This workflow looks for the pressure that brings the lattice parameter c of MnFe3CoNi3 (Pmm2) to 5.511 Å, allowing a deviation of 0.005 Å, and answers the question with MACE-MPA-0 calculations in MACE 0.3.16. The available settings are 0, 3, 6 and 9 GPa, and runs at any other setting are not possible.

Starting at 0 GPa, the workflow obtains 5.604 Å. The value obtained so far is too high. Because pressure usually shortens the lattice parameters, the search moves to 6 GPa, which gives 5.542 Å. A straight line through the last two runs reaches the target at about 9.0 GPa. The nearest available setting is 9 GPa, which gives 5.512 Å. Since the result falls inside the tolerance, the search is complete after three runs.